For PbTiO3 (P4mm), the strain along [001] under uniaxial stress giving a density of 7.214 g/cm³ within 0.005 g/cm³ is located with PBE calculations in Quantum ESPRESSO. The settings available for runs are limited to -2.25, -1.5, -0.75 and 0 %.

The calculation at 0 % yields 7.148 g/cm³. It is known that stretching a crystal usually lowers its density. With the current value too low, -0.75 % was therefore chosen next, and 7.182 g/cm³ was obtained. Linear estimation from the last two runs gives about -1.46 %. The run is made at -1.5 %, the closest available, with the result 7.217 g/cm³. Since the target is reached within the tolerance, the search is complete.

Listed below are all of the runs mentioned, in the order in which they were performed.

| strain (%) | density (g/cm³) |
|---|---|
| 0 | 7.148 |
| -0.75 | 7.182 |
| -1.5 | 7.217 |